# Finding the strain along [11-20] under uniaxial stress that gives MgTiO3 (R-3) a chosen minimum direct gap

For MgTiO3 (R-3), the minimum direct gap should reach 3.590 eV, within 0.006 eV. The task is to find the strain along [11-20] under uniaxial stress at which this happens. Each run is a PBEsol calculation in Quantum ESPRESSO. The calculations can only be done at -3, -2, -1 and 0 %.

The search begins at 0 %. Here the result is 3.637 eV. A value above the target at the end of the range leaves only one direction open. The run with -2 % comes next and gives 3.576 eV. The runs at -2 % and 0 % enclose the target. The setting -1 % lies between them. There the result is 3.608 eV. Between -2 % and -1 % there is no further setting. The target of 3.590 eV lies between their two results. Still, both are outside the tolerance. Of the two, -2 % comes closest with 3.576 eV. A linear estimate gives about -1.6 % for the target.